## A worked example: biaxial strain in the (0001) plane and the mean nearest-neighbour distance of GaInAsN (R3m)

For GaInAsN (R3m), we look for the biaxial strain in the (0001) plane that gives a mean nearest-neighbour distance of 2.2902 Å (within 0.0004 Å). Calculations with PBE in CP2K will tell us. The available settings are -1.2, 0, +1.2 and +2.4 %. No values in between can be computed here.

Run one, at 0 %, gives 2.2874 Å. Physics tells us that stretching a crystal usually moves its atoms apart. The value is too low, so we step to +2.4 %. The result is 2.2902 Å. The result lies within the tolerance. The search is over after two runs.